Which of 13 crystals that contain niobium has a formation energy of −2.688 eV/atom, to within 0.100 eV/atom? We calculate the formation energy with r2SCAN in the unnamed plane-wave code, one candidate at a time.

We start from the mean atomic mass of the candidates, known in advance and given in the following table.

```json
[
  {"candidate": "Ti4NbN5 (R-3m)", "mean atomic mass (u)": 35.44},
  {"candidate": "YNbO4 (C2/m)", "mean atomic mass (u)": 40.97},
  {"candidate": "MgNb2S4 (Pnnm)", "mean atomic mass (u)": 48.34},
  {"candidate": "NbVCN (Pmm2)", "mean atomic mass (u)": 42.47},
  {"candidate": "NbWGe4 (P4/mmm)", "mean atomic mass (u)": 94.54},
  {"candidate": "NbMoAs4 (P2/c)", "mean atomic mass (u)": 81.42},
  {"candidate": "TaNb2P3 (Immm)", "mean atomic mass (u)": 76.61},
  {"candidate": "YNbBe2SiGe (P3m1)", "mean atomic mass (u)": 50.09},
  {"candidate": "TaNbGa2O8 (Cm)", "mean atomic mass (u)": 45.11},
  {"candidate": "NbAgN2 (R-3m)", "mean atomic mass (u)": 57.20},
  {"candidate": "Nb2Si3C5 (Imm2)", "mean atomic mass (u)": 33.01},
  {"candidate": "NbVO5 (Cm)", "mean atomic mass (u)": 31.98},
  {"candidate": "TaNb2N3 (P-62m)", "mean atomic mass (u)": 68.13}
]
```

For crystals that contain niobium, earlier results suggest that mean atomic mass and formation energy mostly rise together. A candidate with a higher mean atomic mass is therefore likely to have a higher formation energy, and we choose accordingly. The first candidate is NbWGe4, and its formation energy comes out as −0.068 eV/atom. Since we are above the target, we choose a crystal with a lower mean atomic mass. TaNbGa2O8, at 45.11 u, gives −2.621 eV/atom. This is the crystal we were looking for, and the search ends here after two runs.